## The biaxial strain in the (0001) plane required for a prescribed density in MgHgSe2 (R3m)

At which biaxial strain in the (0001) plane does MgHgSe2 (R3m) attain a density of 5.39 g/cm³ within 0.01 g/cm³? I address this question with MACE-MPA-0 in MACE. I could only run calculations at -1.6, -0.8, 0, +0.8 and +1.6 %, so the answer is restricted to these settings.

My first run, at 0 %, gives 5.47 g/cm³. At this point my result was too high. It is known that stretching a crystal usually lowers its density, so the next setting I chose was +1.6 %, and it yielded 5.37 g/cm³. With the target bracketed by 0 % and +1.6 %, I try +0.8 %, which lies between the two, and find 5.42 g/cm³. No setting met the target. The target of 5.39 g/cm³ lies between the results for +0.8 % and +1.6 %, which are neighbouring settings, but neither result is within the tolerance. The closest is +1.6 %, with 5.37 g/cm³. A linear interpolation between the two suggests the target would be reached at about +1.28 %.